A surface energy of 1.280 J/m², to within 0.050 J/m², is the aim of a search among 13 films with (11-20) faces. Candidates are calculated one at a time with PET-OMat-S in UPET.

Earlier calculations give the following values of the mean nearest-neighbour distance for the candidates.

| candidate | crystal structure | film | mean nearest-neighbour distance (Å) |
|---|---|---|---|
| LuRuS2(11-20) | R-3m | 3.9 Å | 2.42 |
| Cu3Au(11-20) | R-3m | 8.1 Å | 2.50 |
| Si6GeC(11-20) | R3m | 9.2 Å | 2.18 |
| Mg2SeS(11-20) | P3m1 | 6.2 Å | 2.44 |
| CoPtSi4(11-20) | R-3m | 3.9 Å | 2.30 |
| NaCrSe2(11-20) | R-3m | 7.4 Å | 2.57 |
| Pb3SeS2(11-20) | P-3m1 | 8.4 Å | 2.78 |
| LaRu3SiSb(11-20) | P-6m2 | 11.5 Å | 2.61 |
| KYS2(11-20) | R-3m | 8.1 Å | 2.77 |
| Al5Sb4As(11-20) | R3m | 6.4 Å | 2.62 |
| ScAlN2(11-20) | R-3m | 4.5 Å | 2.02 |
| CoPtO2(11-20) | R-3m | 8.4 Å | 1.93 |
| Ru2N(11-20) | R-3m | 6.8 Å | 2.03 |

For films with (11-20) faces, a larger mean nearest-neighbour distance has mostly been found together with a lower surface energy. The next candidate is chosen on this basis.

Pb3SeS2(11-20) is calculated first and yields 0.240 J/m². The value lies below the target. The next candidate, CoPtSi4(11-20), has a smaller mean nearest-neighbour distance (2.30 Å) and yields 1.280 J/m². The crystal sought is thus found after two runs.